## Tuning the lattice parameter a of Lu2Ge2O5 (P-3m1) by pressure

To find the pressure giving Lu2Ge2O5 (P-3m1) a lattice parameter a of 3.3607 Å (tolerance 0.0030 Å), a series of PBEsol calculations was run in CP2K. Permitted settings for the runs: 0, 2, 4 and 8 GPa.

At 0 GPa, the calculated value is 3.3850 Å. So far the value is too high. It is known that pressure usually shortens the lattice parameters. The next setting is therefore 4 GPa, which gives 3.3561 Å. Since the results at 0 GPa and 4 GPa bracket the target, 2 GPa is tried next and yields 3.3689 Å. No setting satisfies the tolerance. The neighbouring settings 2 GPa and 4 GPa bracket the target of 3.3607 Å, and of these 4 GPa comes closest, with 3.3561 Å. Interpolating linearly between them places 3.3607 Å at about 3.3 GPa.

A complete list of the runs, in order of execution, follows.

| pressure (GPa) | a (Å) |
|---|---|
| 0 | 3.3850 |
| 4 | 3.3561 |
| 2 | 3.3689 |